This section determines which pressure brings the net spin moment per atom of Sr2MgReO6 (Fm-3m) to 0.079 μB within 0.004 μB, using PBE in SIESTA. Calculations are available only at 0, 5, 10 and 20 GPa.

The search starts at 0 GPa, where the result is 0.096 μB. A value that is too high at the extreme setting of the range leaves only one direction open. The search continued with 10 GPa and obtained 0.081 μB. The search ends at 10 GPa with a value of 0.081 μB, which lies within the tolerance.